Calculations with PBE in SIESTA are used to find the pressure at which the lattice parameter c of Au4SnPbP4 (Amm2) equals 11.5654 Å to within 0.0060 Å. Within this work, runs are possible at 0, 1, 2 and 4 GPa and at no other settings.

Starting at 2 GPa, the calculation gives 11.5078 Å. It is known that pressure usually shortens the lattice parameters. With the present value too low, the next run therefore uses 1 GPa, which yields 11.5376 Å.

According to a linear estimate from the last two runs, the target lies near 0.1 GPa. The closest available setting, 0 GPa, gives 11.5695 Å. Here the tolerance is met, and the search stops after three runs in total.